Question: at which biaxial strain in the (110) plane does the in-plane stress of SnO2 (rutile) reach 5.171 GPa, within 1.000 GPa? Calculations with PBEsol in GPAW answer it. Only the following settings are available: -2, -1, +1 and +2 %.

A first calculation at -1 % yields -5.454 GPa.

Because more stretching needs more tensile stress and the current value is too low, the next setting to try is +1 %. This yields 4.899 GPa. This lies within the tolerance. The search ends.